**Adjustment of strain along [100] under uniaxial stress to reach a chosen Fermi velocity for CdSnS2 (P4/mmm)**

For CdSnS2 (P4/mmm), the strain along [100] under uniaxial stress is sought at which the Fermi velocity comes to 6.801 ×10⁵ m/s, with a tolerance of 0.006 ×10⁵ m/s. Each run uses r2SCAN as implemented in VASP. The available runs are restricted to the settings 0, +1, +2 and +3 %.

The first run, at 0 %, gives 6.915 ×10⁵ m/s. Because the initial run was made at the extreme setting and its value was too high, the search could continue in one direction only. At +1 % the value is 6.904 ×10⁵ m/s. The last step moved in the right direction but not far enough. The next run, at +2 %, goes further and gives 6.862 ×10⁵ m/s. The last two results, joined by a straight line, reach the target at roughly +3.5 %. At +3 %, the nearest available setting, the result is 6.802 ×10⁵ m/s. The value is within the tolerance of the target, so the search stops here, after four runs in total.